# The lattice parameter c of LiAuSn (P6_3/mmc) as a function of share of Au replaced by Cd: locating a target value

Aim of this experiment: find the share of Au replaced by Cd that brings the lattice parameter c of LiAuSn (P6_3/mmc) to 5.99 Å (tolerance 0.01 Å). Method: PET-OMAD-S, as implemented in UPET 0.3.1. No settings other than 0, 8.33, 16.67 and 25 % can be used for a run.

The starting point is 0 %, with a result of 5.93 Å. The first run used a setting at one end of the available range, and its result came out too low. Only settings on one side are left to try, so the next run uses 16.67 %. It gives 5.99 Å. The result is within the tolerance, which completes the search. In total we made two runs.